# A target elastic constant C44 among crystals of four elements

The question is which of 14 crystals of four elements has an elastic constant C44 of 44.40 GPa, within 4.00 GPa. We calculate the elastic constant C44 with PET-OMat-S in UPET, one candidate at a time. We can start from what earlier calculations tell us, namely the mean nearest-neighbour distance of each candidate:

| candidate | mean nearest-neighbour distance (Å) |
|---|---|
| MnFeCo6Si8 (R3) | 2.2946 |
| LiAl2AgTe4 (I-4) | 2.6885 |
| ScInB2O6 (R-3) | 1.5449 |
| AlCu5AgSn (R3m) | 2.5138 |
| NaInPtPb (F-43m) | 3.0288 |
| NbMoSiC (P3m1) | 2.3123 |
| TiNb5CN5 (P4mm) | 2.1603 |
| Y3V3Tl2C2 (P-4m2) | 2.3952 |
| Li2IrMoO6 (R3) | 1.9475 |
| CuAuBiSb (P3m1) | 2.7400 |
| Ba2MnCoO5 (P4/mmm) | 2.1087 |
| Al3Ga3Sb5P (P3m1) | 2.6133 |
| NbGaCu4O8 (I-4m2) | 1.9012 |
| ScAl2BiO6 (P-3m1) | 1.9541 |

The choice is guided by earlier results for crystals of four elements, in which a larger mean nearest-neighbour distance mostly came with a lower elastic constant C44.

For the first run we take NbMoSiC and get 150.56 GPa. We're over the target, so the next candidate should have a larger mean nearest-neighbour distance. NaInPtPb has 3.0288 Å, and it comes out at 18.98 GPa. Using a straight line through the two latest results, we'd want a mean nearest-neighbour distance of about 2.8904 Å. Among those left, CuAuBiSb is nearest at 2.7400 Å, and its result is 18.61 GPa. Against what the rule of thumb suggests, CuAuBiSb takes us further from the target, which shows the mean nearest-neighbour distance isn't the whole story. Since that's too low, we look for a smaller mean nearest-neighbour distance. For AlCu5AgSn the mean nearest-neighbour distance is 2.5138 Å, and the result is 22.96 GPa. We're under the target, so the next candidate should have a smaller mean nearest-neighbour distance. Y3V3Tl2C2 has 2.3952 Å, and it comes out at 43.60 GPa. This result falls within the tolerance, which makes this crystal the one being looked for.